# Finding the pressure that gives NbInS4 (Cmmm) a target lattice parameter c

At what pressure does the lattice parameter c of NbInS4 (Cmmm) come to 3.567 Å, within 0.004 Å? To find out, we ran PBE calculations in VASP at several settings. The calculations can only be carried out at 0, 2, 4, 6 and 8 GPa, so the answer has to come from among these settings.

At 6 GPa, the first calculation yields 3.587 Å.

Our current value is too high. Physics points the way here: pressure usually shortens the lattice parameters. Following that, we moved to 8 GPa and obtained 3.568 Å.

The result is within the tolerance, which completes the search after two runs.